Which of 10 films with (100) faces has a minimum direct gap of 0.64 eV, within 0.10 eV? I calculate the minimum direct gap with PBEsol in the unnamed code, one candidate at a time. From earlier calculations I already know the mean nearest-neighbour distance of every candidate:

```
candidate       crystal structure                    film  mean nearest-neighbour distance (Å)
AlAgHg2S4(100)              I-42m                   8.6 Å                               2.3142
LiInO2(100)              I4_1/amd                   8.7 Å                               2.1306
Al3BiAs2(100)               I-4m2                   8.3 Å                               2.4933
SrS3(100)                    Aea2                  16.9 Å                               2.2949
BeO(100)                 P4_2/mnm                  11.5 Å                               1.5819
Sr2SO3(100)                     –  10 Å, S at the surface                               1.9042
Ba2SnPbO6(100)                  –   9 Å, O at the surface                               2.1556
PbClF(100)                 P4/nmm                   8.1 Å                               2.5175
K5Ba2Sb3(100)              I4/mmm                  11.6 Å                               3.4652
Cs2NF(100)                      –  7 Å, Cs at the surface                               2.5487
```

I choose the candidates using a trend from earlier results: among films with (100) faces, the minimum direct gap is mostly smaller where the mean nearest-neighbour distance is larger.

The first candidate is BeO(100), and its minimum direct gap comes out as 5.90 eV.

Too high. The next candidate should have a larger mean nearest-neighbour distance, so I pick Cs2NF(100) (2.5487 Å), which gives 0.70 eV.

This is the crystal I was looking for, so the search ends after two runs.